The share of Se replaced by Te at which the lattice parameter a of Ga2Se3 (Cc) equals 6.69 Å, to within 0.03 Å, is found by calculations in UPET with PET-OMat-S+D3(BJ). Admissible settings: 0, 33.3, 66.7, 83.3 and 100 %. No intermediate values can be computed.

At 33.3 %, the first run yields 6.85 Å.

Too high. To find the direction, a second run follows at 66.7 %, with the result 7.03 Å.

Fitting a straight line to the last two runs gives roughly 4 %. The closest setting is 0 %, where the value is 6.67 Å.

The deviation from the target 6.69 Å is within the tolerance. The search ends here.